Question: which of 8 crystals of space group R-3m reaches a density of states at the Fermi level of 0.232 states/eV per atom, within 0.005 states/eV per atom? Candidates are taken one by one and calculated with PBE in GPAW 26.7.0. The crystal structures were relaxed beforehand with PBEsol, a different method from the one used for these values.

For every candidate the mean atomic mass is known in advance. It is given in the table below.

| candidate | mean atomic mass (u) |
|---|---|
| LuNbC2 | 73 |
| In2CS | 68 |
| ScNbC2 | 40 |
| CoNiSi2Ge2 | 53 |
| ZrHfSe4 | 98 |
| CoPtSi2Ge2 | 76 |
| TiTaC2 | 63 |
| HfTaC2 | 96 |

To choose among the candidates, we use what earlier results show for crystals of space group R-3m: a higher mean atomic mass mostly comes with a higher density of states at the Fermi level.

First calculated: HfTaC2, giving 0.282 states/eV per atom. That is above the target, so the next candidate has a lower mean atomic mass: CoPtSi2Ge2, at 76 u. It gives 0.234 states/eV per atom. This crystal is the one that was looked for, so the search stops here.